# Adjusting biaxial strain in the (001) plane to set the volume per atom of GeO2 (rutile)

For GeO2 (rutile), the biaxial strain in the (001) plane giving a volume per atom of 9.99 Å³, within 0.01 Å³, was sought. The runs used PBE in CP2K. Runs were available for 0, +0.5, +1 and +1.5 %, and only for these.

A first run was made at +1 %. It gave 10.06 Å³. The result up to this point was too high, and stretching a crystal usually gives it more volume. The search accordingly moved to 0 %, where the value was 9.92 Å³. A linear estimate from the last two runs put the target at about +0.50 %. The run was made at +0.5 %, the closest setting available, and gave 9.99 Å³. The search ended here, since the result was within the tolerance.